Using PBE in Quantum ESPRESSO, the band gap of 13 crystals that contain lanthanum is calculated one candidate at a time until one lies within 0.2 eV of 5.1 eV.

The volume per atom of each candidate, known from earlier calculations, is listed below.

```
candidate    structure  volume per atom (Å³)
La2AlFeO6         C2/m                 11.87
La5Y3H8O8        P-4m2                 14.48
LaMgGa           P-62m                 25.71
LaLuAl2O6           R3                 10.73
LaAgTeSe        P2_1/c                 27.21
LaBi3       Cu3Au type                 31.65
LaTe         rock salt                 34.07
NaLaTi2Se6        Amm2                 25.75
LaF3            P6_3/m                 16.93
LaLuO3          I4/mcm                 14.47
LaAlAu3Ge         P2/m                 20.66
La2Zr2O7         Fd-3m                 14.56
CaLaGaO4          I4mm                 13.06
```

For crystals that contain lanthanum, earlier results indicate that the band gap is mostly smaller where the volume per atom is larger. The choice of candidates follows this.

Starting with LaMgGa, the result is 0.0 eV.

Being below the target, this calls for a smaller volume per atom. LaLuAl2O6, at 10.73 Å³, gives 5.1 eV.

This crystal satisfies the tolerance and is the one looked for, and the search concludes after two runs.